The task: find the share of N replaced by O at which TaMoN2 (Pmm2) has a lattice parameter c of 5.0961 Å, give or take 0.0030 Å. Calculations with PBE, run in VASP 6.6.1, will answer it. Before you choose, check which settings are available. The calculations exist only for 0, 6.25, 12.5 and 25 %.

Starting at 6.25 %, the result is 5.0701 Å. Since the result is too low and a single run cannot show the direction, we try 0 % next, which gives 5.0481 Å. Next, we draw a straight line through the last two points. It meets the target near 13.6 %, so we run at 12.5 %, the closest setting, and get 5.0976 Å. Since this lies within the tolerance, no further runs are needed.

To keep track of what we did, the next table gathers each run in the order it was made.

```
share replaced (%)	c (Å)
6.25	5.0701
0	5.0481
12.5	5.0976
```